**Determination of the pressure that gives CdPbS2 (P3m1) the required band gap**

The aim is to find the pressure at which the band gap of CdPbS2 (P3m1) reaches 1.041 eV, within 0.006 eV. This is determined by calculations with PBEsol in VASP 6.6.1. Calculations are available only at the following settings: 0, 0.5, 1 and 2 GPa.

A first calculation is carried out at 0 GPa. It gives 1.073 eV. With the first run placed at the limit of the range and its value above the target, the choice of direction is fixed. The workflow proceeds to 1 GPa, for which the result is 1.017 eV. A straight line through the last two runs reaches the target at about 0.57 GPa. The nearest available setting is 0.5 GPa, which gives 1.045 eV. As this lies within the tolerance, the search terminates here.